### Finding the pressure at which Mn3CoSi4 (R3) reaches a target maximum atomic spin moment

Calculations with PBE in VASP are used to determine the pressure at which the maximum atomic spin moment of Mn3CoSi4 (R3) equals 0.580 μB, within a tolerance of 0.005 μB. Runs are available at 0, 2, 4 and 8 GPa and at no other settings.

A first calculation is made at 0 GPa. The result is 0.673 μB. An initial value above the target, obtained at the limit of the range, left settings on only one side to try. Next was 4 GPa: 0.626 μB. A straight line through the last two runs reaches the target at about 7.9 GPa. The nearest available setting is 8 GPa, which gives 0.577 μB. Since this is within the tolerance, the search is complete.